## Adjustment of pressure toward a set density for Lu (hcp)

The aim was to find the pressure at which the density of Lu (hcp) reached 10.88 g/cm³, within 0.02 g/cm³. Calculations with PBEsol in GPAW were used. Runs were possible only at 0, 0.5, 1 and 1.5 GPa.

The search started at 1 GPa, which gave 10.78 g/cm³. The last value came out too low. As pressure raises the density, the appropriate side was clear, and 1.5 GPa produced 10.88 g/cm³. This was close enough to 10.88 g/cm³ to end the search. In total it took two runs.